## Tuning the band gap of ScZnInO4 (R3m) through the biaxial strain in the (0001) plane

This page records a search for the biaxial strain in the (0001) plane that gives ScZnInO4 (R3m) a band gap of 1.708 eV, within 0.006 eV. All runs were made with LDA in CP2K. The runs are restricted to 0, +1, +2 and +3 %.

At 0 %, a value of 1.825 eV is found in the first run. Too high a value was returned by the first run, made at an extreme setting. This left settings on a single side, of which +2 % was taken next. It gave 1.779 eV. The direction was right, but the step was too short. A run further on, at +3 %, gives 1.710 eV. The result lies close enough to the target, and no further runs are needed. In total, three runs were made.